At which share of O replaced by S does the lattice parameter c of ZrHfO4 (Cmmm) come to 3.5523 Å, within a tolerance of 0.0200 Å? To answer this, a series of PBE calculations was run in CP2K 2026.2. Calculations are available only at 0, 25, 50, 75 and 100 %, so the answer can be given only in terms of these settings.

The search begins at 0 %, where the calculation yields 3.2485 Å.

The opening run used a setting at the limit of the range, and its value turned out to be too low. This left only one side of the range open, so the search moved on to 50 %, where the value was 3.3761 Å.

This is closer to the target but still short of it, and the search therefore continues in the same direction at 100 %, which yields 3.7144 Å.

From a straight line through the last two results, the target should be reached at about 76 %, and the run at the nearest available setting, 75 %, yields 3.5554 Å.

The run at 75 %, with 3.5554 Å, meets the target of 3.5523 Å, and the search ends after four runs.